We searched for the biaxial strain in the (010) plane that gave Cu4P2O9 (P-1) a strain normal to the plane of 0.51 %, within 0.10 %. The calculations used PBE in the unnamed code. The available settings were -1.6, -0.8, +0.8 and +1.6 %. No others could be used.

A first run at +1.6 % came out at -1.13 %.

The current value was too low. The next step followed from the fact that a crystal that is stretched in a plane usually gets thinner across it. We chose -0.8 %. It gave 0.48 %.

This lay within the tolerance of the target, so we stopped.